A wanted volume per atom among crystals that contain antimony: work so far

My aim is a crystal among 11 crystals that contain antimony with a volume per atom of 16.45 Å³, give or take 0.60 Å³. I run LDA calculations in SIESTA for one candidate after another.

The candidates are listed below with their known values of mean atomic mass.

| candidate | mean atomic mass (u) |
|---|---|
| GaSbTeSe2 (Cm) | 95 |
| CrSb (NiAs type) | 87 |
| InSbSe3 (R3m) | 95 |
| BaMg2Sb2 (P-3m1) | 86 |
| MgSnSb2 (R3m) | 97 |
| InSbTeSe2 (Cm) | 104 |
| Al2In3Sb3As2 (Imm2) | 91 |
| BSb (P3m1) | 66 |
| Ga2SbAs (R3m) | 84 |
| PdSbS (P2_13) | 87 |
| K2TaSbO6 (P4/mmm) | 48 |

Earlier results for crystals that contain antimony show that those with a higher mean atomic mass mostly have a larger volume per atom, and I used this to guide my choice.

Starting with Ga2SbAs, I get 25.25 Å³ for the volume per atom. Since the result is too high, I moved to BSb, whose mean atomic mass is lower at 66 u. The result is 17.79 Å³. Above target, so the next candidate is K2TaSbO6, with a lower mean atomic mass of 48 u. It gives 12.41 Å³. After three runs, I have not found the crystal I was looking for. From the results so far and the rule behind the search, it should have a mean atomic mass between 48 u and 66 u, but none of the candidates I have not yet tried falls in that range. The closest result was that of BSb, at 17.79 Å³.